# Determination of the biaxial strain in the (0001) plane that yields a prescribed basal-plane Drude plasma energy in Hf (hcp)

A sequence of runs with PBEsol in the unnamed plane-wave code is carried out to identify the biaxial strain in the (0001) plane at which the basal-plane Drude plasma energy of Hf (hcp) equals 4.26 eV within 0.02 eV. The settings considered here are restricted to -2, -1, 0, +1 and +2 %.

The first run, at 0 %, yields 4.16 eV.

The result falls short of the target. A second run, at -2 %, is needed to establish the direction, and it gives 3.99 eV.

A straight line through the last two runs reaches the target at about +1.2 %. The nearest available setting, +1 %, gives 4.27 eV.

This lies within the tolerance, and the search was concluded after three runs.